# Which of the crystals of space group I-4m2 meets a target band gap

This search uses r2SCAN in GPAW 26.7.0 to calculate the band gap of 13 crystals of space group I-4m2, one at a time, until one comes to 3.2 eV within 0.1 eV. The table below shows each candidate's mean nearest-neighbour distance, as found in earlier calculations.

| candidate | mean nearest-neighbour distance (Å) |
|---|---|
| NaLiPtH4 | 1.849 |
| Cd3Te2Se | 2.752 |
| Ga2InSb3 | 2.691 |
| CoNi2Pt3Si3 | 2.400 |
| KNaPdH4 | 1.937 |
| Al2GaSb2As | 2.574 |
| Zn3SeS2 | 2.353 |
| YNbSi2O8 | 1.722 |
| MgGaCu2 | 2.674 |
| TiNbO4 | 1.994 |
| Al2BSbAs2 | 2.367 |
| GaSb | 2.838 |
| GeBi2Te2Se2 | 2.918 |

For crystals of space group I-4m2, earlier data suggest the mean nearest-neighbour distance and the band gap mostly move in opposite directions: a larger mean nearest-neighbour distance usually means a smaller band gap. This steers the search.

The search opens with Al2GaSb2As, and the result is 0.8 eV. Since the value falls short, we turn to NaLiPtH4, with a smaller mean nearest-neighbour distance of 1.849 Å. The result is 2.6 eV. Too low, so the next pick has a smaller mean nearest-neighbour distance. That is YNbSi2O8, at 1.722 Å, and it comes out at 3.1 eV. This crystal meets the target, so the search is done.